## Value of the strain along [001] under uniaxial stress for a chosen volume per atom in HfNbO4 (P-4m2)

The task is to find the strain along [001] under uniaxial stress at which HfNbO4 (P-4m2) has a volume per atom of 10.70 Å³, within 0.01 Å³, using PBEsol in VASP. Calculations are available only at the following settings: -1, 0, +1 and +2 %.

At 0 %, the first run yields 10.54 Å³. Because stretching a crystal usually gives it more volume and the value so far is too low, +1 % is the setting to try next. It gives 10.62 Å³. A straight line through the last two runs reaches the target at about +2.0 %. The nearest available setting, +2 %, gives 10.70 Å³. The target of 10.70 Å³ is thus met within the tolerance, and the search stops here.